The question was which of 12 crystals of space group Pnma had a Young's modulus of 186.00 GPa, within 7.00 GPa. We calculated the Young's modulus one candidate at a time, with MACE-MPA-0 in MACE. Earlier calculations had already given us the mean nearest-neighbour distance of all the candidates. They are listed here.

| candidate | mean nearest-neighbour distance (Å) |
|---|---|
| PtSi | 2.4276 |
| CuBiTe2 | 2.6919 |
| SrZrO3 | 2.2099 |
| Fe3C2 | 1.9147 |
| MgAgP | 2.5862 |
| TlAgS | 2.7321 |
| HfVC | 2.1031 |
| Co2PdB | 2.0877 |
| Li2MgP | 2.5406 |
| HfMoC | 2.1525 |
| SrH2 | 2.4792 |
| PdSi | 2.4622 |

Earlier results for crystals of space group Pnma showed that those with a larger mean nearest-neighbour distance mostly had a lower Young's modulus. We used that to guide the choice.

The search began with CuBiTe2, at 34.81 GPa. Since the result was below the target, we moved to a smaller mean nearest-neighbour distance and took HfMoC (2.1525 Å), which gave 135.01 GPa. With the result below the target, we chose Fe3C2, which had a smaller mean nearest-neighbour distance at 1.9147 Å, and got 258.74 GPa. A straight line through the last two results put the target at a mean nearest-neighbour distance of about 2.0545 Å. Of the crystals left, Co2PdB came nearest, with 2.0877 Å, and it gave 181.77 GPa. So this was the crystal we had been looking for.